We search 9 crystals of space group P4_2/mnm for a formation energy of −0.342 eV/atom, within 0.060 eV/atom, running PBEsol in the unnamed plane-wave code on a single candidate at each step. Earlier calculations give the volume per atom of each candidate, as listed below.

| candidate | volume per atom (Å³) |
|---|---|
| LuPd4P2 | 15.39 |
| FeF2 | 11.84 |
| LuNi4P2 | 12.20 |
| VO2 | 9.61 |
| MgSb2O6 | 11.33 |
| LuPt4P2 | 15.79 |
| Ga3Ir | 17.39 |
| MnF2 | 12.85 |
| MgBi2O6 | 12.82 |

For crystals of space group P4_2/mnm, earlier results indicate that the volume per atom and the formation energy mostly rise together. The search therefore picks candidates by their volume per atom.

For the first candidate, LuPd4P2, the calculation yields a formation energy of −0.839 eV/atom.

Too low, so we turn to Ga3Ir, whose volume per atom of 17.39 Å³ is larger. It gives −0.348 eV/atom.

This crystal is the one the search looks for, so the search ends here.